## Finding a specified formation energy among crystals that contain zinc

Among 14 crystals that contain zinc, we seek one whose formation energy equals −0.4097 eV/atom within 0.0700 eV/atom. The formation energy is computed with BLYP+D3 in SIESTA, for a single candidate per run.

Each candidate is listed below with its mean atomic mass, which is known in advance.

```
candidate          mean atomic mass (u)
Zn5TeC2 (P-62m)                   59.82
ZnCd2Te3 (Cm)                    112.17
Mg3ZnS2O2 (Cmmm)                  29.30
MgZnSe2 (Pca2_1)                  61.91
Cu2ZnSnSe4 (I-4)                  78.38
CaZn2CdO4 (Amm2)                  43.41
MgZn5S6 (P3m1)                    45.30
Mg2Zn3Cd2O7 (R3m)                 41.54
MgZnSe2 (Pmc2_1)                  61.91
Zn2PBr (R3m)                      60.41
ZnCdCl4 (C2/m)                    53.27
Mg3ZnO4 (Cmmm)                    25.29
Mg3ZnSO3 (Amm2)                   27.29
ZnSe (wurtzite)                   72.18
```

Previous results for crystals that contain zinc suggest a rule we can use here: a higher mean atomic mass mostly comes with a higher formation energy. We pick candidates accordingly.

We start with ZnCdCl4 and obtain a formation energy of −1.4713 eV/atom.

Since we are below the target, we move to a higher mean atomic mass. Cu2ZnSnSe4, at 78.38 u, gives −0.4055 eV/atom.

This value matches the target of −0.4097 eV/atom, so the crystal is the one sought, and we stop here.